Search over share of Ga replaced by Al for a wanted band gap of Ga8SbP7 (Cm)

The band gap of Ga8SbP7 (Cm) is to reach 0.51 eV within 0.03 eV. The share of Ga replaced by Al needed is found by calculations with PBE in VASP. Runs are possible only at 0, 12.5, 62.5, 75 and 100 %.

Starting at 100 %, the result is 0.82 eV.

62.5 % is tried next, as the first run, made at the outermost setting, came out too high and left settings on one side only. Result: 0.51 eV. The search is complete after two runs, as this result lies within tolerance.